Matching a target shear modulus within crystals of space group P-3m1 that contain nickel

We are looking for a crystal among 12 crystals of space group P-3m1 that contain nickel with a shear modulus of 102 GPa, give or take 3 GPa. Each candidate is calculated in turn with MACE-MPA-0 in MACE.

From previous calculations, we already know the volume per atom of every candidate. They are listed below.

| candidate | volume per atom (Å³) |
|---|---|
| Ni2SnBi | 18.7 |
| NiSn2 | 21.1 |
| Ni5Pd | 11.8 |
| NiCu3Pt2 | 13.4 |
| MnFe2Ni9 | 11.2 |
| Ni2RuSi6 | 14.0 |
| Ni4Bi3Sb | 19.4 |
| Fe3Co2Ni | 11.7 |
| Zn5Cd2Ni5 | 14.6 |
| NiAuBi2 | 23.1 |
| NiRu2 | 13.2 |
| NiPdBi2 | 21.4 |

For crystals of space group P-3m1 that contain nickel, earlier results suggest that the volume per atom and the shear modulus tend to move in opposite directions: a larger volume per atom mostly means a lower shear modulus. That guides which candidate to try. We start with Zn5Cd2Ni5, which gives 42 GPa. That is too low, so we pick a crystal with a smaller volume per atom next: MnFe2Ni9, whose volume per atom is 11.2 Å³. It gives 101 GPa. This is close enough to the target of 102 GPa, so the search ends with this crystal after two runs.